Here the strain normal to the plane of TiSi2O6 (C2) should come out at 0.27 %, within 0.02 %. The unknown is the biaxial strain in the (001) plane. We search for it with rigid-ion Morse runs in LAMMPS 22 Jul 2025. We can only run the calculations at -1.6, -0.8, +0.8 and +1.6 %.

A first calculation at +0.8 % gives -0.10 %. The result so far is too low. Physics gives a guide here: a crystal that is stretched in a plane usually gets thinner across it. Following it, we choose -0.8 % and obtain 0.12 %. From the last two runs, a linear estimate gives roughly -1.89 %. The closest setting we can use is -1.6 %. There the value is 0.27 %. The result falls within the tolerance. No further runs are needed.